Finding the right biaxial strain in the (010) plane for a chosen strain normal to the plane in Al4W (Cm)

For Al4W (Cm), the aim is a strain normal to the plane of 0.59 %, within 0.06 %. The question is what biaxial strain in the (010) plane gets there, and PET-OMat-S calculations in UPET answer it. Runs are possible at -1, -0.5, +0.5 and +1 %, and at no other settings.

A first calculation is made at -0.5 %. It returns 0.29 %. It is well established that a crystal that is stretched in a plane usually gets thinner across it. Given that the current value is too low, -1 % is the natural next choice, and it yields 0.61 %. Close enough: the search is complete.